RbAuI3 (C2/m): which share of I replaced by Cl gives a density of 4.61 g/cm³, to within 0.04 g/cm³? Calculations with r2SCAN in VASP 6.6.1 should answer this. We are restricted to 0, 16.7, 50, 83.3 and 100 %. Any other setting cannot be run.

At 100 % the result is 4.35 g/cm³. A value below the target at the end of the range leaves only one direction open. The run with 50 % comes next and gives 4.83 g/cm³. From a linear estimate the target lies at about 73 %. The run at 83.3 %, as near as is available, gives 4.58 g/cm³. This is close enough to 4.61 g/cm³, so the search ends here, after three runs.